**Searching among crystals of four elements for a target maximum zone-centre phonon frequency without LO shift**

The task is to find, among 14 crystals of four elements, a crystal whose maximum zone-centre phonon frequency without LO shift is 681.53 cm⁻¹ to within 20.00 cm⁻¹. Candidates are computed one by one with PET-OMAD-S in UPET. The table below gives the known mean atomic mass of each candidate.

```
candidate    structure  mean atomic mass (u)
AlGa4In3Sb8         Pm                 101.5
Al2GaIn2Sb5         Cm                  96.2
In5AsP2N2           Cm                  73.9
TaNb3Si2C6        P3m1                  49.0
Mg2BeHg2Te5        R3m                 109.7
Y2ScInN4           R3m                  49.2
Zr2HfTiN2         Amm2                  72.8
ScSbTe2S            Cm                  90.8
CuAu2PS4           I-4                  77.1
Ga2In3AsN6        P3m1                  53.6
NbVCO              R3m                  43.0
Zn2PbSbP          P4mm                  98.1
ZnHgAsBr           R3m                 105.2
Hf4Mo2CN5        P-3m1                  82.3
```

The choice is guided by what earlier results show for crystals of four elements, namely that a higher mean atomic mass mostly comes with a lower maximum zone-centre phonon frequency without LO shift. We start with ZnHgAsBr, whose maximum zone-centre phonon frequency without LO shift comes out as 250.93 cm⁻¹. That is too low, so next we take a crystal with a lower mean atomic mass: Ga2In3AsN6, whose mean atomic mass is 53.6 u. It gives 670.47 cm⁻¹. This is the crystal we were looking for, and the search ends here.